To find the strain along [001] under uniaxial stress at which the mean nearest-neighbour distance of HfMo3N4 (C2/m) comes to 2.1583 Å, give or take 0.0004 Å, I did a series of PET-OMAD-S runs in UPET 0.3.1. I have -3, -2, -1 and 0 % to choose from when setting up runs, and nothing in between.

At 0 % the result is 2.1641 Å.

The result so far is too high. Since stretching a crystal usually moves its atoms apart, I moved to -2 %, which gives 2.1584 Å. That is close enough to 2.1583 Å, so I ended the search here.